The question here: at what strain along [100] under uniaxial stress does the density of Ga2TeS2 (I4_1md) reach 4.46 g/cm³, within 0.01 g/cm³? We answer it with PBEsol calculations in VASP. Only the settings -3, -1.5, 0, +1.5 and +3 % can actually be computed here.

We start at 0 % and get 4.38 g/cm³.

So far the result is too low. We know that stretching a crystal usually lowers its density. That points us to −3 %, and this run gives 4.46 g/cm³.

This lands close enough to 4.46 g/cm³, and we stop.